Finding a target volume per atom among crystals that contain lanthanum

We look for a crystal with a volume per atom of 36.88 Å³, within 0.80 Å³. There are 10 crystals that contain lanthanum to choose from. Each candidate is calculated on its own, with PBE in VASP 6.6.1. The table below lists the known mean atomic mass of each candidate.

| candidate | mean atomic mass (u) |
|---|---|
| LaTiH3 (Amm2) | 38 |
| La3Hf2O3 (R3m) | 103 |
| La2AlF (P4/mmm) | 81 |
| LaZr4O3 (P-3m1) | 69 |
| LaTe4 (P-43m) | 130 |
| La3Zr (Fm-3m) | 127 |
| La3Si2F (P6/mmm) | 82 |
| LaH (CsCl type) | 70 |
| LaCuTe2 (R-3m) | 114 |
| La2Ir (CdI2 type) | 157 |

Among crystals that contain lanthanum, the volume per atom is mostly larger where the mean atomic mass is higher. This is known from earlier results. We choose candidates with it in mind.

Candidate 1 is La2AlF. We get a volume per atom of 27.10 Å³. The value is below the target. So the next crystal should have a higher mean atomic mass. LaCuTe2 has 114 u, and it gives 29.27 Å³. This falls short. We try LaTe4, with a higher mean atomic mass of 130 u. It gives 39.10 Å³. The linear estimate for the mean atomic mass is about 126 u. No crystal left matches it exactly. La3Zr comes closest with 127 u and gives 32.28 Å³. After four runs, no crystal was found. The results point to a mean atomic mass from 127 u to 130 u. None of the remaining candidates falls in this window. LaTe4 came closest, at 39.10 Å³.